Finding a crystal with a chosen formation energy among crystals that contain molybdenum

Which of 14 crystals that contain molybdenum has a formation energy of -0.51 eV/atom, within 0.05 eV/atom? We calculate the formation energy for one candidate at a time, using PET-OMAD-S in UPET 0.3.1.

Before we begin, it helps to see what is known. Earlier calculations give the following mean nearest-neighbour distances for the candidates.

\begin{tabular}{lrr}
\hline
candidate & structure & mean nearest-neighbour distance (Å) \\
\hline
TaNbMo2As8 & Cm & 2.562 \\
NbMo & P2\_1/m & 2.740 \\
Zr2Nb2MoN5 & R3m & 2.197 \\
Mo3B2 & P4/mbm & 2.187 \\
TaMo & P4/nmm & 2.741 \\
MoSiC & I4mm & 2.210 \\
Ti3MoN2 & Imm2 & 2.015 \\
TaMo5 & P2/m & 2.706 \\
W2MoSi5Ge & Cm & 2.594 \\
Ta2NbMoC2 & P3m1 & 2.154 \\
RuMoGe2 & P2\_1 & 2.468 \\
W4Mo3 & I4/mmm & 2.722 \\
NbMoN2 & P6\_3/mmc & 2.162 \\
W4Mo & Fmmm & 2.725 \\
\hline
\end{tabular}

A trend from earlier results guides the choice. Among crystals that contain molybdenum, those whose mean nearest-neighbour distance is larger mostly have a formation energy that is higher.

First in line is W4Mo3. The calculated formation energy is 0.00 eV/atom. That is too high, so next we pick a crystal with a smaller mean nearest-neighbour distance: RuMoGe2, at 2.468 Å. It gives -0.25 eV/atom. Following the straight line through the last two results leads to a mean nearest-neighbour distance near 2.204 Å. The best match left is MoSiC, at 2.210 Å. Its value is 0.29 eV/atom. The rule of thumb fails for MoSiC. Its result lies further from the target, so the mean nearest-neighbour distance does not tell the whole story. We go on. We are above the target, so the next crystal should have a smaller mean nearest-neighbour distance. Ti3MoN2 fits, with 2.015 Å, and gives -1.25 eV/atom. A straight line through the last two results puts the target at a mean nearest-neighbour distance of about 2.109 Å. Of the crystals left, Ta2NbMoC2 comes nearest, with 2.154 Å. It gives -0.51 eV/atom. That value is near enough to the target, and we stop here with this crystal.